At which volume per atom does the pressure of SrTe (rock salt) reach −1.3 GPa, within 0.2 GPa? PBE+D3(BJ) calculations in the unnamed code are used to find out. The accessible settings are limited to 34.487, 34.811, 35.537, 36.262 and 37.712 Å³.

The first run, at 36.262 Å³, gives 0.0 GPa. The search moves to 37.712 Å³, because the value is too high and a smaller volume means a higher pressure. The result there is −1.3 GPa. With the result this close to −1.3 GPa, within the tolerance, no further runs are needed. The search took two runs.